## Which of the crystals that contain chlorine reaches a given band gap

Which of 10 crystals that contain chlorine has a band gap of 4.273 eV, within 0.200 eV? This is answered by calculating the band gap of one candidate at a time, with LDA (VWN) in FLEUR MaX-R8.1. The calculations use structures that had first been relaxed with PBE+D3(BJ).

The search uses the mean atomic mass of each candidate, already known and given in this table.

```
candidate	mean atomic mass (u)
Hg3Bi2S2Cl8 (C2/m)	91.2
BiTeCl (P6_3mc)	124.0
LuYCl6 (C2)	59.6
CaMgCl4 (P2/m)	34.4
HgICl (P-4m2)	121.0
ZrPCl (P3m1)	52.5
YCl3 (C2/m)	48.8
RuWAs2Cl2 (P-6m2)	84.3
ZnCdAsCl (P3m1)	72.0
AuCl (P4_2/ncm)	116.2
```

Within crystals that contain chlorine, previous results show an opposite trend between the two properties: as the mean atomic mass increases, the band gap mostly decreases. The next candidate is chosen with this in mind.

For the first candidate, ZrPCl, the calculation gives 1.659 eV. That is below the target. The next candidate therefore has a lower mean atomic mass: CaMgCl4, at 34.4 u, which gives 4.630 eV. The last result is too high, so a crystal with a higher mean atomic mass is next: YCl3, whose mean atomic mass is 48.8 u. It gives 4.346 eV. This crystal meets the target of 4.273 eV, which ends the search.